This search goes through 8 crystals with the Heusler structure to find a maximum zone-centre phonon frequency without LO shift of 184.6 cm⁻¹ within 9.0 cm⁻¹. The calculations use PBE in SIESTA, one candidate at a time.

The mean atomic mass of each candidate is already known and is listed below.

\begin{tabular}{lr}
\hline
candidate & mean atomic mass (u) \\
\hline
TaAgRu2 & 122.74 \\
AlNi2Ge & 54.25 \\
InNi2Sb & 88.49 \\
AlRu2Mo & 81.27 \\
Ni2AuSn & 108.27 \\
Li2LuMg & 53.29 \\
Li2CdPd & 58.18 \\
Ag2PdSn & 110.22 \\
\hline
\end{tabular}

Earlier results are available for crystals with the Heusler structure. They show that the maximum zone-centre phonon frequency without LO shift mostly falls as the mean atomic mass rises, so a higher mean atomic mass points to a lower maximum zone-centre phonon frequency without LO shift. This guides the selection. For Ag2PdSn, the first candidate, the maximum zone-centre phonon frequency without LO shift is 147.3 cm⁻¹. Too low a result calls for a lower mean atomic mass. The candidate Ni2AuSn, at 108.27 u, gives 181.2 cm⁻¹. This crystal meets the target within the tolerance. The search is complete.